At which biaxial strain in the (111) plane does the band gap of Ga8AsP7 (F-43m) reach 1.858 eV, within 0.020 eV? This is answered with HSE06@PBE calculations in GPAW. All structures used here come from an earlier relaxation with PBE. The calculations are limited to 0, +0.75, +1.5 and +2.25 %, and no other settings are possible.

Run 1 is at 0 %. It gives 2.145 eV. Next run: +1.5 %, which gives 1.853 eV. It was chosen because the first run used a setting at one end of the range and gave too high a value, so all remaining candidates lie on one side. The run at +1.5 % gives 1.853 eV, close enough to 1.858 eV. The search is finished after two runs.